Finding the right biaxial strain in the (0001) plane for a target volume per atom in NbN (WC type)

My question here is simple: what biaxial strain in the (0001) plane brings the volume per atom of NbN (WC type) to 10.629 Å³, give or take 0.030 Å³? To find out, I ran PBEsol calculations in VASP. I could only run the calculations at -1, 0, +1 and +2 %, so the answer has to come from those settings.

My first run, at -1 %, gives 10.469 Å³. So far the value was too low. It is well established that stretching a crystal usually gives it more volume, so the next setting to try was +1 %, and it gave 10.817 Å³.

By a straight line through the last two points, the target should lie around -0.1 %. At 0 %, the nearest setting, the result is 10.641 Å³. That result lies within the tolerance, so three runs were all it took.